This search looks for the strain along [001] under uniaxial stress that gives LiZnPO4 (I-4) a transverse strain of −0.9 %, within 0.1 %. All runs use PBEsol in Quantum ESPRESSO. Calculations can be done for -2, -1, +1 and +2 % and for no other settings.

The first run is at −2 %. It gives 0.9 %. The value so far is too high. It is known that a crystal that is stretched in one direction usually shrinks across it. So the next setting is −1 %. It gives 0.4 %.

By a straight line through the last two results, the target lies near +1.6 %. +2 % is the closest setting available. It yields −0.9 %. Done. +2 %, with −0.9 %. Total: three runs.

Each run from the steps above is listed here. The order is the order of the runs.

| strain (%) | transverse strain (%) |
|---|---|
| −2 | 0.9 |
| −1 | 0.4 |
| 2 | −0.9 |